For As4P3Br3 (single layer), the question was at which strain along a shortest lattice vector under uniaxial stress its band gap would equal 0.86 eV, within 0.02 eV. It was answered with PBE calculations run in GPAW. The calculations could be set up only at the following settings: -2.4, -1.2, 0, +1.2 and +2.4 %.

The first calculation was done at +2.4 % and gave 0.71 eV. Because the first run had already used an extreme setting and its value was too low, the search could only move in one direction. The next run used +1.2 %, which gave 0.80 eV. The straight line through the two latest points met the target at about +0.4 %. At 0 %, the nearest available setting, the result was 0.87 eV. This met the target: at 0 % the value was 0.87 eV, after three runs in all.